Search for a target density among crystals that contain chlorine

Calculations with PBEsol in Quantum ESPRESSO 7.5, carried out for one candidate at a time, are used to find which of 10 crystals that contain chlorine has a density of 3.28 g/cm³ within 0.08 g/cm³. The following table gives the known mean atomic mass of every candidate.

\begin{tabular}{lr}
\hline
candidate & mean atomic mass (u) \\
\hline
CsRbNaYCl6 (F-43m) & 54.3 \\
NaCl (rock salt) & 29.2 \\
CsLiAu2Cl6 (I-4m2) & 74.6 \\
Hg2P3Cl (C2/c) & 88.3 \\
Y2PBrCl2 (Pmmm) & 59.9 \\
Cs2ScCuCl6 (P-3m1) & 58.7 \\
CsClO4 (P4\_2/nmc) & 38.7 \\
CsCdCl3 (R-3m) & 70.3 \\
NbNCl (Pmn2\_1) & 47.5 \\
MgCl2 (Pnnm) & 31.7 \\
\hline
\end{tabular}

Among crystals that contain chlorine, a higher mean atomic mass has in earlier results mostly gone together with a higher density, and the selection follows this relation.

The search begins with NbNCl, whose density comes out as 3.85 g/cm³. As the result exceeds the target, the next candidate has a lower mean atomic mass. This is CsClO4, at 38.7 u, which gives 3.25 g/cm³. This crystal is therefore the one sought, and the search ends.